### Which biaxial strain in the (001) plane brings RuSe4 (C2/m) to the desired volume per atom

I looked for the biaxial strain in the (001) plane at which RuSe4 (C2/m) has a volume per atom of 20.8 Å³, allowing 0.1 Å³ either way, using rev-vdW-DF2 in VASP 6.6.1. As it stands, we can compute results at -1.5, 0, +1.5 and +3 % and at no other settings.

The first run, at 0 %, gave 21.2 Å³. With the result too high, I relied on the fact that stretching a crystal usually gives it more volume. That points towards -1.5 %, which gave 20.8 Å³. The target is therefore reached at -1.5 %, where the value is 20.8 Å³. This required two runs.